The task is to find the biaxial strain in the (001) plane that gives WMoSi4 (P4/nmm) a density of 8.09 g/cm³. The result may differ from the target by 0.02 g/cm³. Each run uses SevenNet-l3i5 in SevenNet. Runs can be carried out at -1, 0, +1 and +2 % and at no other settings.

The first setting tried is 0 %. The calculation gives 7.96 g/cm³. The last value was too low. It is known that stretching a crystal usually lowers its density. We therefore try -1 %. With this setting the result is 8.08 g/cm³. The search is complete. At -1 % the result is 8.08 g/cm³, close enough to 8.09 g/cm³.